Calculations with MACE-MPA-0 in MACE 0.3.16 are used to find which of 13 crystals of space group Cm has a transverse speed of sound of 2.91 km/s. Candidates are taken one by one, and a deviation of up to 0.09 km/s is accepted.

The mean atomic mass is already known for every candidate:

| candidate | mean atomic mass (u) |
|---|---|
| ScInN2 | 46.95 |
| Al3In2As4P | 64.12 |
| TaNb2VC2 | 73.62 |
| Al4GaAs5 | 55.23 |
| Ba3Ti2SnO9 | 51.36 |
| Sc2SiSnO7 | 31.70 |
| YScC3N6 | 23.09 |
| Ge3TeSeS | 76.09 |
| Ta2Nb4C3 | 85.51 |
| Nb4CN3 | 53.21 |
| Si4Ge4SnPb3 | 95.26 |
| GeSnS2 | 63.86 |
| CdCu2SiSeS3 | 55.34 |

Among crystals of space group Cm, a higher mean atomic mass mostly goes with a lower transverse speed of sound, according to earlier results. The search uses this as a guide. The first calculation, for Al3In2As4P, gives 2.62 km/s. Since the value is too low, CdCu2SiSeS3 is chosen next for its lower mean atomic mass, 55.34 u. It gives 2.33 km/s. The value for CdCu2SiSeS3 moved the wrong way. The rule of thumb based on the mean atomic mass is only a guide, and the search continues. Since the value is too low, Sc2SiSnO7 is chosen next for its lower mean atomic mass, 31.70 u. It gives 3.39 km/s. By a linear estimate from the last two results, the target lies near a mean atomic mass of 42.40 u. The closest candidate left is ScInN2 (46.95 u). It gives 4.04 km/s. The rule of thumb fails for ScInN2, whose result moved away from the target. The mean atomic mass is only part of the picture. The search goes on. Since the value is too high, Al4GaAs5 is chosen next for its higher mean atomic mass, 55.23 u. It gives 2.99 km/s. This is the crystal the search was aiming for.